PBE calculations in VASP, one candidate at a time, are used to find which of 12 crystals that contain neodymium reaches a maximum atomic spin moment of 3.134 μB within 0.009 μB. The density of states near the Fermi level of each candidate is known from earlier calculations, as listed below.

```
candidate              DOS within 0.2 eV of the Fermi level (states/eV per atom)
LaNd (R-3m)                                                                  2.7
NdAuIrSi3 (P-6m2)                                                            1.1
NdAlSi (I4_1md)                                                              1.3
LiNd2AgBi4 (P-4m2)                                                           1.2
NdPdBi (half-Heusler)                                                        2.1
Nd3Tl (Cu3Au type)                                                           3.5
NdTe (rock salt)                                                             2.5
NdCoB2 (Pmn2_1)                                                              1.4
NdO (zinc blende)                                                            6.0
LaNdCuO4 (I4mm)                                                              0.8
NdS (rock salt)                                                              1.8
LiNdHg2 (Heusler)                                                            2.1
```

Among crystals that contain neodymium, a higher density of states near the Fermi level has mostly gone with a larger maximum atomic spin moment in earlier results, and this guides the search. For NdS, the first candidate, the maximum atomic spin moment is 3.201 μB. This is too high, so a crystal with a lower density of states near the Fermi level follows: NdAlSi (1.3 states/eV per atom), giving 3.057 μB. Joining the last two results by a straight line gives a density of states near the Fermi level of about 1.6 states/eV per atom for the target. NdCoB2, with 1.4 states/eV per atom, is nearest and gives 3.180 μB. No untried candidate has a density of states near the Fermi level between 1.3 states/eV per atom and 1.4 states/eV per atom, the interval implied by the results so far and by the rule guiding the search. The search therefore ends without a match. The closest result is 3.180 μB, for NdCoB2.